You wanted to know at which biaxial strain in the (010) plane Ga3AlAs4 (Cm) has a minimum direct gap of 0.577 eV, to within 0.020 eV. I ran PW91 in VASP at several settings to find out. Relaxation of the structures was done earlier, with LDA. For the setting itself, the options are limited to -4.5, -3, -1.5 and 0 %.

The first run, at 0 %, gave 0.777 eV.

After the first result came back too high at an end of the range, the search could only go one way. -3 % was next in line and returned 0.563 eV.

That was close enough, so the search ended after two runs.

Interpolating between the runs, exactly 0.577 eV would be reached at about -2.80 %.